Which of 11 crystals of space group Imma has a minimum direct gap of 1.005 eV, within 0.200 eV? The minimum direct gap is calculated with LAK in VASP, one candidate at a time. The calculations start from structures that had been relaxed beforehand with PBEsol. The following table lists the candidates and their mean atomic masses, which are already known.

```
candidate  mean atomic mass (u)
SrTiO3                       37
BaZrGe2O7                    44
HfSnS4                       71
LaAlO3                       43
Mg2SiO4                      20
TiSnS4                       49
SrZrO3                       45
Si2GeN4                      26
SrSnO3                       51
BaZrPb2O7                    69
YAlO3                        33
```

Since earlier results for crystals of space group Imma show that those with a higher mean atomic mass mostly have a smaller minimum direct gap, the mean atomic mass of each candidate offered a guide to where its minimum direct gap would lie. The first candidate is BaZrGe2O7, and its minimum direct gap comes out as 3.079 eV. The result is too high. Turning to a higher mean atomic mass, the next candidate is BaZrPb2O7 (69 u), which gives 1.008 eV. With this, the search has found the crystal it was looking for after two runs.